I want to find, among 13 crystals of three elements, one with a Young's modulus of 114.4 GPa, within 7.0 GPa. I compute the candidates one after another with SevenNet-l3i5 in SevenNet. The table below lists the mean nearest-neighbour distance of each candidate, taken from earlier calculations.

```
candidate	structure	mean nearest-neighbour distance (Å)
GeSeS	P4/mbm	2.464
SrCa2F6	P-3m1	2.387
Cd5Se4S	R3m	2.652
CoNi2Pt	Pmmm	2.509
ThSeO	P4/nmm	2.653
CoPt3Ge4	Pm	2.455
LiTaO3	R3c	1.960
Bi2SbAs3	Cm	2.710
SiAs2O5	Cmc2_1	1.737
Zr2CuPt	P4/mmm	2.851
Al3InN4	Cmmm	2.083
ZrNiO3	R3c	2.068
Si3Ge3Sn2	P3m1	2.492
```

In earlier results for crystals of three elements, the ones with a larger mean nearest-neighbour distance have mostly shown a lower Young's modulus. This guides which candidate I try next. My first calculation is for GeSeS. It gives 53.2 GPa. With the result below the target, I go to a smaller mean nearest-neighbour distance and calculate Al3InN4 (2.083 Å). It gives 270.6 GPa. Drawing a straight line through the last two results gives a mean nearest-neighbour distance of about 2.357 Å for the target. Of those left, SrCa2F6 is closest, at 2.387 Å. The result is 87.5 GPa. I stopped the search after three runs. The results and the search rule point to a mean nearest-neighbour distance between 2.083 Å and 2.387 Å for a crystal with a value near 114.4 GPa, yet no candidate I have not yet computed lies in this interval. Of the crystals computed, SrCa2F6 came closest, with 87.5 GPa.